Crystals of space group Fm-3m: locating a crystal with a prescribed maximum atomic spin moment

We searched 13 crystals of space group Fm-3m for a crystal whose maximum atomic spin moment equals 3.18 μB to within 0.20 μB, calculating one candidate at a time with PBE+U in VASP 6.6.1. The table below gives the volume per atom for each candidate, as obtained in previous calculations.

```
candidate   volume per atom (Å³)
Ba2ZrMnO6                   13.5
CrTlAu2F6                   17.1
Tl3FeF6                     19.5
BaEu2MoO6                   17.0
Ca2HfMnO6                   12.1
Cs3FeF6                     22.3
Eu6Ga16Os7                  18.6
MnIn6Si2O9                  14.7
Cs2TlFeF6                   20.6
NiWPb2O6                    13.1
Rb2FeCoF6                   15.0
Cs2MnAuF6                   18.0
V3PbO4F6                    10.3
```

Earlier results for crystals of space group Fm-3m had shown a tendency for those with a larger volume per atom to have a larger maximum atomic spin moment as well, and the search made use of this.

The initial candidate, Cs2MnAuF6, gave a maximum atomic spin moment of 4.35 μB. Since the value exceeded the target, the next candidate had a smaller volume per atom. This was Rb2FeCoF6 (15.0 Å³), which gave 4.25 μB. The result was too high, so a crystal with a smaller volume per atom was chosen next: Ca2HfMnO6, with a volume per atom of 12.1 Å³. It gave 2.96 μB. The straight line through the previous two results reached the target at a volume per atom of about 12.6 Å³. Among those left, NiWPb2O6 was nearest, at 13.1 Å³, and its result was 1.81 μB. The rule of thumb failed for NiWPb2O6, whose result lay further from the target. The volume per atom alone was therefore not decisive, and the search went on. The next candidate, MnIn6Si2O9, was chosen for its larger volume per atom of 14.7 Å³, because the previous value was too low. It gave 3.79 μB. According to a linear estimate, the target corresponded to a volume per atom of about 14.2 Å³. The next candidate was Ba2ZrMnO6 (13.5 Å³), which gave 3.09 μB. This crystal met the requirement, and the search ended after six runs.